Reaching a set density in Mn3Ni7PdPt (Pmmm) by adjusting the pressure

This section searches for the pressure at which Mn3Ni7PdPt (Pmmm) has a density of 10.70 g/cm³, within 0.01 g/cm³. The runs use PBEsol in Quantum ESPRESSO. The data set covers 0, 1.5, 3 and 6 GPa and no intermediate settings.

A first calculation at 0 GPa yields 10.41 g/cm³. It is known that pressure raises the density. With the current value too low, the next setting is 3 GPa, and it gives 10.55 g/cm³. Following a straight line through the last two points, the target should be reached near 6.2 GPa. At 6 GPa, the closest available setting, the result is 10.70 g/cm³. This meets the target: at 6 GPa the value is 10.70 g/cm³, close enough to 10.70 g/cm³, after three runs in all.